For WMoTe2S2 (single layer), the task is to find the biaxial strain in its plane at which the film height comes to 3.742 Å, give or take 0.006 Å. The runs were done with PBE in VASP. Keep in mind that we can only run the calculations at 0, +1, +2 and +4 %, so the answer has to be one of those settings.

At 0 %, the starting point, the result is 3.854 Å.
Starting at an extreme setting has a useful consequence here: the value was too high, so every remaining candidate lies on the same side. The next run used +2 % and returned 3.795 Å.
A straight line through the last two runs reaches the target at about +3.8 %. The nearest setting available is +4 %, which gives 3.739 Å.
That is within the tolerance, so the search stops here.